A target minimum direct gap among crystals that contain indium

Which of 13 crystals that contain indium has a minimum direct gap of 1.265 eV, within 0.090 eV? The minimum direct gap is calculated with LDA in FLEUR, one candidate at a time. The structures come from an earlier relaxation with PBEsol.

The known mean atomic masses of the candidates are listed below.

```
candidate         mean atomic mass (u)
ScAl2InN4 (I-4)                  33.72
AlInO3 (R32)                     37.96
InI (Cmcm)                      120.86
InOF (R-3m)                      49.94
AlIn2P3 (I-4m2)                  58.26
Sc4InN5 (C2/m)                   36.47
LiInS2 (P3m1)                    46.47
Sc5InN6 (C2/m)                   35.30
YInN2 (R-3m)                     57.94
ScInN2 (R3m)                     46.95
GaInO3 (R-3)                     46.51
GaIn3AsP3 (Pmm2)                 72.75
GaIn3P4 (P-4m2)                  67.26
```

Earlier results for crystals that contain indium show that those with a higher mean atomic mass mostly have a smaller minimum direct gap. This guides the choice of the next candidate.

1. The search starts with GaInO3, which gives 1.899 eV.
2. The result is above the target. A crystal with a higher mean atomic mass is next, GaIn3P4 at 67.26 u, and it gives 0.574 eV.
3. Joining the last two results by a straight line suggests a mean atomic mass of about 56.44 u. YInN2, at 57.94 u, is the nearest remaining candidate and gives 1.239 eV.

This is the crystal the search was aiming for.